## Screening crystals of two elements by minimum direct gap

Among 16 crystals of two elements, one with a minimum direct gap of 1.5 eV is sought, within 0.1 eV. The candidates are calculated one by one with LDA (VWN) in FLEUR. Geometries were taken from an r2SCAN+D3(BJ) relaxation done beforehand.

The mean atomic mass is already known for each candidate. It is listed below.

| candidate | mean atomic mass (u) |
|---|---|
| BeTe (P-3m1) | 68 |
| NiO2 (CdI2 type) | 30 |
| BeSe (P-3m1) | 44 |
| TeBr2 (rutile) | 96 |
| ZrSe2 (CdI2 type) | 83 |
| AlTe (R-3m) | 77 |
| SO2 (Aea2) | 21 |
| BeS (P-3m1) | 21 |
| AuCl3 (P2_1/c) | 76 |
| SiS2 (CdI2 type) | 31 |
| SiS2 (P4_2/nmc) | 31 |
| HfS2 (R-3m) | 81 |
| MgI2 (CdI2 type) | 93 |
| CuI (P-3m1) | 95 |
| InTe (P6_3/mmc) | 121 |
| SnI4 (P-43m) | 125 |

Among crystals of two elements, a higher mean atomic mass usually goes with a smaller minimum direct gap. The search uses this to pick the next candidate. The search starts with MgI2. The result is 3.5 eV. The result is above the target. The next candidate should have a higher mean atomic mass. That is InTe, at 121 u, which gives 0.2 eV. The result is below the target. The next candidate should have a lower mean atomic mass. That is CuI, at 95 u, which gives 1.5 eV. This crystal meets the target. No further candidates were checked.